The density of In2SbAs (P3m1) is to be brought to 5.41 g/cm³, with a tolerance of 0.02 g/cm³, by varying the share of As replaced by P. All values are obtained from PET-OMAD-S calculations in UPET 0.3.1. Calculations can be carried out at the following settings only: 0, 25, 50, 75 and 100 %.

The first run, at 0 %, gives 5.64 g/cm³. A result that is too high was obtained at the extreme setting used first. Hence only the settings on the remaining side need be considered. With 25 %, the value 5.57 g/cm³ is found.

From a linear estimate based on the last two results, the target should be reached near 82 %. The run is therefore made at 75 %, the closest setting available, and 5.41 g/cm³ is obtained. This value is accepted, as it lies within the tolerance of the target.